# Volume per atom of Ge (P6_3/mmc) as a function of biaxial strain in the (0001) plane

The search determines the biaxial strain in the (0001) plane at which the volume per atom of Ge (P6_3/mmc) reaches 25.9 Å³ to within 0.1 Å³, using LAK calculations in VASP 6.6.1. Values exist only at 0, +1.2, +2.4 and +3.6 %, with no intermediate settings.

The search starts at +1.2 %, with 24.8 Å³.

With the current value too low, the search moves to +3.6 %, because stretching a crystal usually gives it more volume. This setting gives 25.9 Å³.

The result matches the target of 25.9 Å³ within the tolerance, so the search ends after two runs.